It was to be determined at which strain along [001] under uniaxial stress the volume per atom of TaNbO5 (Pm) comes to 14.06 Å³ within 0.01 Å³. Calculations were performed with VASP at the PBE level. Only the settings -3, -1.5, 0, +1.5 and +3 % can be used for the runs.

At 0 %, a value of 14.10 Å³ was obtained in the first run.

So far the result is too high. It is known that stretching a crystal usually gives it more volume. Accordingly, −3 % is chosen as the next setting, and 13.96 Å³ is obtained.

The last two results, joined by a straight line, place the target at about −0.9 %. At −1.5 %, the nearest setting available, 14.04 Å³ was obtained.

No setting is found that meets the tolerance. The results for the neighbouring settings −1.5 % and 0 % enclose the target of 14.06 Å³ without reaching it closely enough. The best result, 14.04 Å³, is recorded for −1.5 %. Linear interpolation gives about −1.0 % as the point where the target would be met.

A record of the runs, in the order in which they were made, is given below.

```
strain (%),volume per atom (Å³)
0,14.10
-3,13.96
-1.5,14.04
```